For InCuSe2 (I-42d), I need the biaxial strain in the (001) plane that brings the strain normal to the plane to 1.4 %, within 0.2 %. The runs use PBEsol in VASP 6.6.1. Only -1.5, -0.75, +0.75 and +1.5 % can be computed, so I stay with those.

Starting point +1.5 %. Result: -2.0 %. I need to correct a value that is too low. Given that a crystal that is stretched in a plane usually gets thinner across it, the setting to try is -0.75 %. It yields 1.0 %.

Closer, not there yet. I continue to -1.5 % and get 2.0 %. The search ends without a match. -1.5 % and -0.75 % are neighbouring settings whose results bracket 1.4 %, yet both miss the tolerance. I keep -0.75 % as the closest, at 1.0 %. Interpolating linearly, 1.4 % would be reached at about -1.05 %.